# Determination of the strain along [110] under uniaxial stress at which Si (I4_1/amd) attains a prescribed mean nearest-neighbour distance

For Si (I4_1/amd), the strain along [110] under uniaxial stress is sought at which the mean nearest-neighbour distance amounts to 2.485 Å, with a tolerance of 0.002 Å. Calculations with PBEsol in Quantum ESPRESSO 7.5 serve to find it. The settings open to calculation are restricted to -2.4, -1.2, 0, +1.2 and +2.4 %.

At 0 %, the first run yields 2.473 Å.
Because the current result is too low and stretching a crystal usually moves its atoms apart, the search proceeds to +1.2 %. The value found there is 2.486 Å.
With this result the target of 2.485 Å is reached within the tolerance, and the search is ended.
The setting at which exactly 2.485 Å would be reached is estimated by interpolation between the runs as about +1.11 %.